The aim is to find the biaxial strain in the (0001) plane at which the mean nearest-neighbour distance of LiRuN (P6_3mc) reaches 2.109 Å, within 0.001 Å. Calculations with SevenNet-0 in SevenNet 0.13.0 are used to answer this. Calculations are available only at 0, +0.8, +1.6 and +2.4 %, so the question can be answered only for these settings.

The first run, at 0 %, gives 2.096 Å. Given that stretching a crystal usually moves its atoms apart, and that the present value is too low, the setting +0.8 % follows. Its result is 2.101 Å. The last two runs, joined by a straight line, point to roughly +2.08 %. Since +2.4 % is the nearest setting available, it is calculated next and gives 2.109 Å. This lies within the tolerance, and the search ends.